This memo tracks a search: for CdHgSeS (R3m), what biaxial strain in the (0001) plane brings the mean nearest-neighbour distance to 2.538 Å within 0.001 Å? Each run uses PBEsol in VASP. For this study, runs are limited to -3, -2, -1 and 0 %, with nothing in between.

At 0 %, the first result is 2.561 Å. So far the result is too high. We know that stretching a crystal usually moves its atoms apart, so that points to -1 % as the next setting. It gives 2.553 Å. From the last two runs, a linear estimate lands at about -2.9 %. The closest setting we can use is -3 %. Result: 2.538 Å. The search ends here, since this is within the tolerance. Total: three runs.